I looked for the pressure at which Al3Ni2Cu3 (P4mm) has a mean nearest-neighbour distance of 2.42 Å, allowing 0.01 Å either way, and used PET-OMat-S in UPET for every run. The settings are limited to 0, 5, 10 and 15 GPa, so any run has to use one of them.

The first run, at 0 GPa, gave 2.49 Å. The value so far is too high. Since pressure usually brings the atoms closer together, I moved to 10 GPa, which gave 2.44 Å. Following a straight line through the last two runs leads to about 14.0 GPa. The nearest available setting, 15 GPa, gave 2.42 Å. Since this lies within the tolerance, no further runs were needed. The search took three runs in total.

All runs mentioned so far are listed below in the order in which they were run.

```
pressure (GPa)  mean nearest-neighbour distance (Å)
0                                              2.49
10                                             2.44
15                                             2.42
```